The question here is at which share of Ge replaced by Hf the mean nearest-neighbour distance of Ge2Se3S (single layer) reaches 2.575 Å, within 0.003 Å. Calculations with PBE in CP2K are used to answer it. Within this work, runs are possible at 0, 25, 50, 75 and 100 % and at no other settings.

Starting at 75 %, the calculation gives 2.608 Å. One run does not reveal in which direction a lower value lies, so a second run is made at 25 %. The result is 2.569 Å. Since the results at 25 % and 75 % bracket the target, 50 % is tried next and gives 2.576 Å. Here the tolerance is met, and the search stops after three runs in total.